**Finding the share of Hg replaced by Cd that gives HgTe (wurtzite) a chosen lattice parameter a**

The aim is to find the share of Hg replaced by Cd at which HgTe (wurtzite) has a lattice parameter a of 4.6023 Å, within 0.0008 Å. Each run is a PBEsol calculation in VASP 6.6.1. The available settings are 0, 16.7, 66.7, 83.3 and 100 %, and no others can be run.

Starting at 16.7 %, the calculation gives 4.5988 Å. This is below the target, and one run cannot tell which way to move. A second run at 66.7 % gives 4.5892 Å. The value moved in the wrong direction. A run on the opposite side, at 0 %, gives 4.6018 Å. This result is close enough to the target, so no further run is needed.